The task is to pick from 12 point defects in crystals that contain molybdenum one whose substitution energy is 5.0 eV, to within 0.2 eV. I run r2SCAN+rVV10 calculations in the unnamed code for one candidate after another. Earlier calculations give the change in volume per atom of each candidate, as listed below.

```
candidate   crystal structure                                                              defect  change in volume (%)
MoSeS                   P-6m2                                          As-doped, cell of 24 atoms                 −0.38
Mo2Te3S                  P3m1                                          As-doped, cell of 24 atoms                 −1.54
WMoSeS3                  P3m1                                          Re-doped, cell of 24 atoms                  0.04
W3MoTe4Se4                 Pm                                          Cl-doped, cell of 24 atoms                 −1.76
Mo3Se4                    R-3                                          Ti-doped, cell of 28 atoms                  1.05
RhMo                     R-3m  Ni-doped, −1% biaxial strain in the (0001) plane, cell of 32 atoms                 −0.26
MoP                   WC type                                          Fe-doped, cell of 36 atoms                 −0.53
PtMo3                   Pm-3n                                          Ni-doped, cell of 32 atoms                 −0.87
WMoSe2S2                P-6m2                                          Sb-doped, cell of 24 atoms                  4.11
WMo3Te7Se                P3m1                                          Cr-doped, cell of 48 atoms                 −0.28
Mo2TeSeS2                P3m1                                          Bi-doped, cell of 36 atoms                  1.05
MoSe2                P6_3/mmc                                          Cu-doped, cell of 24 atoms                  0.77
```

Earlier results for point defects in crystals that contain molybdenum show that those with a larger change in volume per atom mostly have a higher substitution energy. I use this to choose the next candidate. The first candidate is Cr-doped WMo3Te7Se. Its substitution energy is 1.0 eV. The value is too low, so the next candidate is Sb-doped WMoSe2S2, with a larger change in volume per atom of 4.11 %. It yields 4.9 eV. That matches the target of 5.0 eV within the tolerance, so I stop here.